Using LDA in CP2K, we calculate the band gap of 12 crystals that contain aluminium, one at a time, until we find one at 4.3 eV within 0.1 eV. All calculations start from crystal structures relaxed with PBE. Here is the mean atomic mass of each candidate, known before the search begins.

```
candidate            mean atomic mass (u)
Al4GaSb2As3 (R3m)                   64.59
ZrAl3 (I4/mmm)                      43.04
AlNi (P2_13)                        42.84
Al3GaO6 (R3)                        24.67
Al3Ga3Bi2SbAs3 (Cm)                 87.88
ScAlGaInO6 (R3)                     35.25
AlGa7N8 (Cm)                        39.19
Al3Ga2As5 (R3m)                     59.50
Sc4AlN5 (I4/mmm)                    27.68
AlIn6 (C2/m)                       102.27
YScAlN3 (Pmmm)                      33.81
AlGa4InN6 (P3m1)                    42.06
```

Earlier results show that, for crystals that contain aluminium, the band gap is mostly smaller where the mean atomic mass is higher. This is the rule we use to pick candidates.

The search opens with Al3Ga2As5, whose calculated band gap is 0.7 eV. The value lies below the target, so we turn to Al3GaO6, whose mean atomic mass of 24.67 u is lower. It comes out at 4.3 eV. This is the crystal that meets the target, found after two runs.